Adjustment of strain along [010] under uniaxial stress to reach a chosen mean nearest-neighbour distance for Hf2Ta3C5 (C2/m)

The question addressed here is at which strain along [010] under uniaxial stress the mean nearest-neighbour distance of Hf2Ta3C5 (C2/m) equals 2.221 Å to within 0.005 Å. Calculations with PBE in GPAW are used to answer it. The available runs are restricted to the settings -3, -2, -1 and 0 %.

The search starts at 0 %, where the result is 2.251 Å.

As the current value is too high and stretching a crystal usually moves its atoms apart, the search moves to −1 %. The result there is 2.247 Å.

The last step moved in the right direction but not far enough. The next run, at −2 %, goes further and gives 2.230 Å.

The last step brought the result closer without reaching the target. A further step to −3 % gives 2.207 Å.

No available setting reproduces the target of 2.221 Å within the tolerance. It lies between the results for the neighbouring settings −3 % and −2 %, of which −2 % is closer, with 2.230 Å. Linear interpolation between the two gives about −2.4 %.